# The lattice parameter a of CuSn (NiAs type) as a function of pressure

We seek the pressure for which the calculated lattice parameter a of CuSn (NiAs type) equals 4.04 Å within 0.01 Å. All runs use PBEsol in the unnamed code. Only the settings 0, 2, 4 and 6 GPa can be computed.

The search starts at 0 GPa. The result there is 4.12 Å. Result so far: too high. Physical basis for the next step: pressure usually shortens the lattice parameters. Next setting: 2 GPa, giving 4.09 Å. A linear estimate gives about 5.3 GPa. The next run uses the nearest available setting, 6 GPa, and yields 4.04 Å. Since this value is within the tolerance, no further run is needed. In total, the search took three runs.